**Matching a target band gap within crystals that contain lead**

Candidates from 15 crystals that contain lead are calculated one by one with HSE06 in VASP 6.6.1 until one has a band gap of 1.50 eV within 0.20 eV. All crystal structures were relaxed beforehand with r2SCAN. The known mean atomic mass of the candidates is as follows:

| candidate | structure | mean atomic mass (u) |
|---|---|---|
| MgSn2Pb3Se6 | P3m1 | 113.10 |
| Sn2Pb3Se3S2 | Cm | 116.01 |
| Ni3Pb2S2 | R-3m | 93.51 |
| SrHf2PbO6 | P-6m2 | 74.78 |
| Cs2Pb2I5Br | I4/mmm | 139.46 |
| TiSnPb2O6 | Pmm2 | 67.70 |
| TiPbSe3 | cubic perovskite | 98.40 |
| Mg4PbTe4Se | R3m | 89.38 |
| PbSe2 | Pbcn | 121.71 |
| LuPb2AsO6 | P4/mmm | 76.03 |
| Sr2ZrPbO6 | Fm-3m | 56.97 |
| Pb6Te3SeS2 | Pmmm | 147.42 |
| MgZn2PbTe4 | P-4m2 | 109.08 |
| ZrTi2Pb3O9 | Pm | 63.50 |
| Pb2SO | Pmma | 115.61 |

Earlier results for crystals that contain lead show that those with a higher mean atomic mass mostly have a smaller band gap, which guides the choice. First, Pb6Te3SeS2 is calculated, giving 0.50 eV. The value falls short of the target, so PbSe2, with a lower mean atomic mass of 121.71 u, comes next and gives 0.64 eV. This is too low, so a crystal with a lower mean atomic mass follows: MgZn2PbTe4 (109.08 u), which gives 1.38 eV. It is thus the crystal sought, identified after three runs.